### Screening crystals that contain oxygen by maximum zone-centre phonon frequency without LO shift

Which of 10 crystals that contain oxygen has a maximum zone-centre phonon frequency without LO shift of 1463.94 cm⁻¹, within 10.00 cm⁻¹? We calculate the maximum zone-centre phonon frequency without LO shift candidate by candidate with PBEsol in VASP 6.6.1.

Before the search starts, we list the mean nearest-neighbour distance of each candidate from earlier calculations.

\begin{tabular}{lr}
\hline
candidate & mean nearest-neighbour distance (Å) \\
\hline
Mg2ZnO3 (Immm) & 2.1026 \\
Ag2O (Pn-3m) & 2.0367 \\
BaPbO2 (R-3m) & 2.3050 \\
LiBO2 (P2\_1/c) & 1.4992 \\
Tl3SbO3 (R3m) & 2.2304 \\
IrO2 (rutile) & 1.9589 \\
HgPb2TeO6 (Fm-3m) & 2.1614 \\
ZnCr2O4 (spinel) & 1.9752 \\
HfTiO4 (P2\_12\_12) & 1.9509 \\
HfSnO4 (P2\_1/c) & 2.0649 \\
\hline
\end{tabular}

Among crystals that contain oxygen, a larger mean nearest-neighbour distance has mostly gone together with a lower maximum zone-centre phonon frequency without LO shift in earlier results, and the search makes use of this.

The first candidate is Ag2O, and its maximum zone-centre phonon frequency without LO shift comes out as 565.87 cm⁻¹.

To raise the result, we pick LiBO2, whose mean nearest-neighbour distance is smaller at 1.4992 Å. The calculation gives 1461.21 cm⁻¹.

That is within the tolerance, so the search has found its crystal.